Out of 8 crystals that contain phosphorus, which has a minimum optical phonon frequency of 156.6 cm⁻¹, within 4.0 cm⁻¹? I computed candidates one after another with PET-OMat-S in UPET. Here are the candidates with their bulk modulus, taken from earlier calculations:

| candidate | bulk modulus (GPa) |
|---|---|
| Al2Ga3Sb2P3 (R3m) | 59.5 |
| In4SbP3 (P3m1) | 49.3 |
| In4CdP4S (R3m) | 57.1 |
| CrFeBP (Pmn2_1) | 225.1 |
| Al2BiP (P3m1) | 52.1 |
| NbWAs2P2 (Cm) | 140.8 |
| Al6Sb5P (Pmm2) | 52.1 |
| Ga5AsP4 (R3m) | 72.1 |

Earlier results for crystals that contain phosphorus show that a higher bulk modulus mostly goes with a higher minimum optical phonon frequency, which guides the choice here.

Starting with NbWAs2P2: 136.0 cm⁻¹.

Too low. A higher bulk modulus should help, so the next candidate is CrFeBP, with a bulk modulus of 225.1 GPa. It gives 156.5 cm⁻¹.

That is the one, so no further candidates need to be checked.